# Setting the Fermi velocity of MnFeNiPt (Pmmm) through control of biaxial strain in the (010) plane

The question addressed here is at which biaxial strain in the (010) plane the Fermi velocity of MnFeNiPt (Pmmm) equals 2.88 ×10⁵ m/s to within 0.01 ×10⁵ m/s. Calculations with PBE in SIESTA 5.4.2 are used to answer it. Before these calculations, all structures were relaxed with PBEsol. The available runs are restricted to the settings -1.5, 0, +1.5 and +3 %.

The first run, at -1.5 %, gives 3.00 ×10⁵ m/s. Because the initial run was made at the extreme setting and its value was too high, the search could continue in one direction only. At +1.5 % the value is 2.91 ×10⁵ m/s. From the last two runs, a linear estimate puts the target at approximately +2.5 %. The next run is therefore at +3 %, the nearest setting available, and gives 2.88 ×10⁵ m/s. This lies within the tolerance, and the search is complete after three runs.